Which number of layers brings the electron affinity of BN (Fmm2) to 1.561 eV? We accept anything within 0.040 eV. To find out, we run LDA in GPAW. The structures were relaxed beforehand. That was done with rev-vdW-DF2. There are runs at 1, 2, 3 and 4 layers. Those are the only settings we can use.

Start with 2 layers. The value comes out at 2.097 eV. The result is too high. We need a second point to see the trend. At 3 layers we get 2.346 eV. That made things worse. So we try 1 layer instead, going the other way. It gives 1.574 eV. That result falls inside the tolerance. The search ends here, with three runs in total.